This search finds the thickness of a hydrogen-capped film with (11-20) faces for which the band gap of SiGe3 (P3m1) equals 1.36 eV within 0.05 eV. Calculations: PBEsol, VASP. Calculations exist for 5.9, 7.9, 9.9 and 11.9 Å and for no other settings.

The first run, at 9.9 Å, gives 1.07 eV. That is too low. We need a second point to see the trend and choose 11.9 Å. The result is 0.85 eV. The value moved the wrong way, so we try 7.9 Å on the other side. The result is 1.36 eV. That is close enough to 1.36 eV. The search stops after three runs.